We sought the pressure at which the density of Mg2SiO4 (I4/mmm) reaches 3.610 g/cm³, within 0.009 g/cm³, using PBE calculations in VASP 6.6.1. Runs are available at 0, 2.5, 5 and 10 GPa and at no other settings.

A calculation at 0 GPa gives a value of 3.563 g/cm³. The value obtained so far is too low. Since pressure raises the density, the next run was made at 2.5 GPa, which gives 3.611 g/cm³. As this falls within the tolerance, the search stops, having taken two runs in total.